The task is to find the strain along [001] under uniaxial stress that gives MgTiPtO4 (Imma) a density of 6.628 g/cm³. The result may differ from the target by 0.004 g/cm³. Each run uses PBEsol in Quantum ESPRESSO. Calculations are available only at -2, -1, 0, +1 and +2 %.

At +2 %, the first run gives 6.587 g/cm³. At this point the value is too low. The relevant fact is that stretching a crystal usually lowers its density. This points to 0 % as the next setting. The run gives 6.630 g/cm³. This value is close enough to 6.628 g/cm³. The search ends after two runs.